### A search over films with (110) faces that contain sulfur for a target minimum direct gap

Take 11 films with (110) faces that contain sulfur. We look for a minimum direct gap of 2.008 eV, with a tolerance of 0.050 eV. We calculate one crystal after another with PBEsol in GPAW 26.7.0. Earlier calculations already give the mean nearest-neighbour distance for each candidate. The table shows them.

```
candidate          crystal structure    film  mean nearest-neighbour distance (Å)
CuBS2(110)                     I-42d   3.5 Å                                1.917
InAgS2(110)                    I-42d   4.1 Å                                2.411
LiGaS2(110)                   Pna2_1  10.1 Å                                2.266
LaSO(110)                       Cmce  13.4 Å                                2.229
ZnCu2GeSe2S2(110)             Pmn2_1  10.0 Å                                2.267
GeSnSeS(110)                  Pmc2_1  11.7 Å                                2.498
Cd3SeS2(110)                  Cmc2_1   6.3 Å                                2.487
GeS2(110)                      I-42d   5.9 Å                                2.141
Sn2SeS3(110)                    Imm2   5.2 Å                                2.496
SnSeS(110)                    I4_1md   7.9 Å                                2.560
GaCuS2(110)                    I-42d   7.5 Å                                2.238
```

Among films with (110) faces that contain sulfur, earlier results link the two properties. A larger mean nearest-neighbour distance mostly comes with a smaller minimum direct gap. That guides the next choice.

1. The first candidate is GaCuS2(110). Its minimum direct gap comes out at 1.378 eV.
2. We fell short. So we pick CuBS2(110), which has a smaller mean nearest-neighbour distance of 1.917 Å. The result is 2.122 eV.
3. The result is too high, so the next mean nearest-neighbour distance should be larger. GeS2(110) has 2.141 Å. It gives 2.005 eV.

This is close enough to 2.008 eV. So this crystal is the one we wanted.